A target shear modulus among crystals that contain cobalt

Among 12 crystals that contain cobalt, which has a shear modulus of 78.88 GPa? We accept a deviation of 2.00 GPa. The shear modulus comes from MEAM calculations in LAMMPS, one candidate at a time. Earlier calculations give the volume per atom of each candidate:

| candidate | volume per atom (Å³) |
|---|---|
| Al6Co (Immm) | 15.07 |
| MnFe2Co (C2/m) | 11.68 |
| FeCo7Ni8 (Fmmm) | 11.08 |
| CoNi6 (C2/m) | 10.95 |
| CoCu3 (R-3m) | 11.68 |
| FeCoNi6 (Cmmm) | 11.12 |
| MnFeCo6 (Fm-3m) | 11.25 |
| Mn2Fe3Co3 (Pmmm) | 11.48 |
| Al7Co (P2/m) | 15.30 |
| FeCo3 (P-3m1) | 11.23 |
| Fe2Co7Ni (P3m1) | 11.18 |
| Fe7Co4Ni3 (P4/mmm) | 11.58 |

Earlier results on crystals that contain cobalt show volume per atom and shear modulus moving in opposite directions in most cases. So a larger volume per atom points to a lower shear modulus.

1. We start with Mn2Fe3Co3, which gives 62.16 GPa.
2. The value is too low. Next comes CoNi6, whose volume per atom is smaller, at 10.95 Å³. It gives 93.09 GPa.
3. Assuming a straight line through the last two results, the target lies at a volume per atom of about 11.19 Å³. We pick Fe2Co7Ni, whose volume per atom of 11.18 Å³ is closest, and get 83.04 GPa.
4. That is too high. So we take a crystal with a larger volume per atom: MnFeCo6, at 11.25 Å³. It gives 79.42 GPa.

That matches the target of 78.88 GPa. The search ends here.